The strain along [11-20] under uniaxial stress at which W2MoC3 (P-6m2) has a density of 13.274 g/cm³ (tolerance 0.010 g/cm³) is determined from a series of PBE calculations with Quantum ESPRESSO. Calculations are available only at -1, 0, +1 and +2 %.

Run 1: 0 %, result 13.192 g/cm³. It is known that stretching a crystal usually lowers its density. As the value so far is too low, the search continued with -1 %. The result was 13.270 g/cm³. This satisfies the tolerance for the target value 13.274 g/cm³, and the search ends after two runs.